Adjusting the biaxial strain in the (100) plane to set the in-plane stress of AlInCu2O4 (P2/m)

The question here is at which biaxial strain in the (100) plane the in-plane stress of AlInCu2O4 (P2/m) reaches -2.3 GPa, within 0.2 GPa. We answer it with PBEsol calculations in VASP 6.6.1. Keep in mind that calculations can be run only at -1, -0.5, +0.5 and +1 %, so the answer has to be one of these settings.

The first run, at -0.5 %, gives -1.1 GPa.

The result so far is too high, and more stretching needs more tensile stress. On that basis the search continues with -1 %, which returns -2.2 GPa.

This is within the tolerance, so the search ends here.